The aim was to find the strain along [010] under uniaxial stress at which the minimum direct gap of MgZnSi2N4 (Pc) reached 4.436 eV within 0.009 eV. This was determined from vdW-DF2 calculations in SIESTA 5.4.2. Prior to these calculations, the structures were relaxed with PBEsol. The grid of settings comprised -1.2, 0, +1.2 and +2.4 % only.

The search began at 0 %, where the value was 4.399 eV. The result fell short of the target. With only one point available, the direction of change was unknown, and a further run at +2.4 % gave 4.243 eV. The direction was therefore reversed, and the run at -1.2 % gave 4.432 eV. This lay close enough to the target of 4.436 eV, and the search stopped after three runs.